# Dependence of the density of CoSi2 (fluorite) on biaxial strain in the (110) plane

At which biaxial strain in the (110) plane does the density of CoSi2 (fluorite) come to 5.256 g/cm³, within 0.008 g/cm³? We answer this with PET-MAD-S 1.6 calculations in UPET. Calculations are available only at -2.25, -1.5, -0.75 and 0 %.

The first run, at 0 %, gives 5.109 g/cm³. The value so far is too low. Since stretching a crystal usually lowers its density, the next run used −1.5 %, which gave 5.206 g/cm³. Drawing a straight line through the last two results gives about −2.27 % for the target. At −2.25 %, the nearest setting available, the result is 5.259 g/cm³. The target of 5.256 g/cm³ is thus met within the tolerance, and the search stops here.

The table below lists every run described above, in chronological order.

```
strain (%)  density (g/cm³)
0                     5.109
−1.5                  5.206
−2.25                 5.259
```